For TaB2 (P6/mmm), the density depends on the biaxial strain in the (0001) plane. We look for the setting that gives 12.058 g/cm³, within 0.010 g/cm³, using PET-OMat-S in UPET 0.3.1. Runs can only be made at -0.75, 0, +0.75 and +1.5 %.

The first run, at 0 %, gives 12.167 g/cm³. Here the result is too high. Since stretching a crystal usually lowers its density, we can tell where to look rather than guess. The next run uses +0.75 %, and it yields 12.065 g/cm³. That is close enough to 12.058 g/cm³, and we can stop here.